## Which of the films with (11-20) faces meets a target ionisation energy

The aim is to find, among 11 films with (11-20) faces, one with an ionisation energy of 6.3 eV, give or take 0.1 eV. Candidates are calculated one by one with WC in SIESTA 5.4.2. Before these calculations, the crystal structures were relaxed with PBE.

Each candidate's band gap is available from earlier work, summarised here:

| candidate | crystal structure | film | band gap (eV) |
|---|---|---|---|
| AlBSbAs(11-20) | R3m | 3.9 Å | 1.17 |
| GaAlP2(11-20) | R3m | 9.7 Å | 0.95 |
| Al2Ga3P5(11-20) | R3m | 3.9 Å | 2.02 |
| Si4Ge2SnC3(11-20) | R3m | 3.5 Å | 0.57 |
| AlGa2N3(11-20) | P3m1 | 6.4 Å | 1.83 |
| KCaCO3F(11-20) | P-6m2 | 12.9 Å | 4.32 |
| BN(11-20) | wurtzite | 3.8 Å | 2.13 |
| LiNbO3(11-20) | R3c | 5.2 Å | 3.46 |
| CdZnS2(11-20) | R3m | 8.0 Å | 2.14 |
| In2CO(11-20) | R3m | 3.7 Å | 0.45 |
| Si5Ge(11-20) | P3m1 | 3.9 Å, H-capped | 2.09 |

For films with (11-20) faces, earlier data suggest the band gap and the ionisation energy mostly rise together: a larger band gap usually means a higher ionisation energy. This steers the search.

The first candidate is AlBSbAs(11-20), with an ionisation energy of 5.1 eV. Below target. Next is LiNbO3(11-20), chosen for its larger band gap (3.46 eV), and it gives 6.3 eV. That matches 6.3 eV closely enough, so this crystal is the one.